### Searching crystals of space group R3m that contain selenium for a crystal with the elastic constant C11 I need

Out of 9 crystals of space group R3m that contain selenium, which one has an elastic constant C11 of 71 GPa within 1 GPa? Candidates are calculated one at a time with PET-MAD-S 1.6 in UPET 0.3.1 to answer this. The table below lists the mean nearest-neighbour distance for each candidate, taken from earlier calculations.

| candidate | mean nearest-neighbour distance (Å) |
|---|---|
| Ge4TeSe3 | 2.634 |
| Zn3Cd2SeS4 | 2.407 |
| Be2Cd2Te3Se | 2.469 |
| Hg5SeS4 | 2.581 |
| Be4CdSe2S3 | 2.164 |
| NaBiTeSe | 3.040 |
| NaAsTeSe | 2.848 |
| NaSbTeSe | 2.988 |
| Zn2Cd2Te3Se | 2.626 |

For crystals of space group R3m that contain selenium, earlier results show that the elastic constant C11 is mostly lower where the mean nearest-neighbour distance is larger, so the search follows that trend. Starting with Be4CdSe2S3, the calculation gives 131 GPa. That is too high, so the next candidate should have a mean nearest-neighbour distance that is larger: NaSbTeSe, with 2.988 Å. It gives 62 GPa. From a straight line through the last two points, the target should lie at a mean nearest-neighbour distance of around 2.881 Å. NaAsTeSe, at 2.848 Å, is the closest of those left and gives 62 GPa. The result is too low, so a crystal whose mean nearest-neighbour distance is smaller comes next. That is Zn2Cd2Te3Se (2.626 Å), which gives 72 GPa. This is the crystal we were looking for, so the search stops here.